## Screening crystals with the half-Heusler structure for a target longitudinal speed of sound

Which of 14 crystals with the half-Heusler structure reaches a longitudinal speed of sound of 4.782 km/s, within 0.200 km/s? Candidates are calculated one after another with PBEsol in VASP 6.6.1.

Earlier calculations give the volume per atom for each candidate:

```
candidate  volume per atom (Å³)
AlCuRu                    14.71
LiAlC                      9.75
MgPdSb                    20.50
HfRhP                     17.02
MgNiBi                    19.66
HfAlAu                    19.95
MgNiSb                    18.12
MgNiAs                    15.61
VOsSb                     18.15
LiInC                     12.79
LuPtBi                    23.63
ZnAlAu                    17.92
LiMgN                     10.20
NbPtSi                    17.51
```

Among crystals with the half-Heusler structure, a larger volume per atom has mostly gone with a lower longitudinal speed of sound in earlier results. The search uses this to choose candidates.

The search starts with HfAlAu: longitudinal speed of sound is 4.451 km/s. To raise the value, MgNiBi (volume per atom 19.66 Å³, so smaller) is tried: 3.941 km/s. The rule of thumb fails for MgNiBi: its result is further from the target. Factors besides volume per atom play a part. To raise the value, MgNiSb (volume per atom 18.12 Å³, so smaller) is tried: 5.042 km/s. Estimating linearly, the target corresponds to a volume per atom of about 18.48 Å³. VOsSb, at 18.15 Å³, is run next and gives 4.918 km/s. The result lies within the tolerance, so the search stops at this crystal.